Effect of biaxial strain in the (0001) plane on the density of AlInP2 (P3m1)

This search finds the biaxial strain in the (0001) plane that brings the density of AlInP2 (P3m1) to 3.967 g/cm³, with a tolerance of 0.010 g/cm³. All runs were done with PBEsol in Quantum ESPRESSO. Keep in mind that the calculations are available at -4.5, -3, -1.5 and 0 % and at no other settings.

At −3 %, the result is 3.885 g/cm³.

The current value is too low, and stretching a crystal usually lowers its density. This points to −4.5 % as the next setting. The run gives 3.973 g/cm³.

That meets the target within the tolerance, which ends the search after two runs.

An interpolation between the runs places an exact 3.967 g/cm³ at about −4.40 %.